We determine the biaxial strain in the (001) plane for which the density of TiRu5W4 (P4/mmm) equals 14.21 g/cm³ within 0.02 g/cm³, and we do so by running r2SCAN calculations in VASP 6.6.1. The calculations are possible at 0, +0.8, +1.6 and +2.4 % and at no other setting.

The search starts at 0 %, where the result is 14.52 g/cm³. So far the result is too high. We know that stretching a crystal usually lowers its density. This points to +1.6 %, which yields 14.30 g/cm³. We fit a straight line to the last two runs and find the target at roughly +2.25 %. Running at +2.4 %, the nearest available setting, gives 14.21 g/cm³. The search stops here, with three runs in total, because this value matches 14.21 g/cm³ closely enough.

Here are all the runs described above, listed from first to last:

| strain (%) | density (g/cm³) |
|---|---|
| 0 | 14.52 |
| 1.6 | 14.30 |
| 2.4 | 14.21 |